The question here is which of 11 crystals that contain zirconium has a maximum zone-centre phonon frequency without LO shift of 655.68 cm⁻¹, to within 20.00 cm⁻¹. We calculate the maximum zone-centre phonon frequency without LO shift for one candidate at a time with HSE06 in the unnamed code. The table below lists the bulk modulus for each candidate, taken from earlier calculations.

| candidate | bulk modulus (GPa) |
|---|---|
| ZrCdN2 (P3m1) | 178.33 |
| ZrV3C4 (Pm-3m) | 298.05 |
| Zr3C2 (P-3m1) | 150.58 |
| ZrTa2SiC4 (P3m1) | 190.80 |
| Zr3WSi2 (Fmm2) | 165.85 |
| ZrSn2 (Cmcm) | 92.35 |
| Zr2N2O (I4/mmm) | 161.31 |
| Zr3Al3Cu2Pd (P-62m) | 134.19 |
| ZrCuN2 (P3m1) | 185.20 |
| Zr3Al3Cu2Rh (P-62m) | 135.74 |
| ZrTaSi (P4/nmm) | 169.07 |

In earlier work on crystals that contain zirconium, the maximum zone-centre phonon frequency without LO shift has generally been higher where the bulk modulus is higher, so we pick candidates with that in mind. The first candidate is ZrTa2SiC4, and its maximum zone-centre phonon frequency without LO shift comes out as 721.39 cm⁻¹. This is above the target, so we move to a crystal with a lower bulk modulus, namely ZrCdN2 (178.33 GPa), which gives 658.94 cm⁻¹. This is the crystal we were looking for, so the search ends here.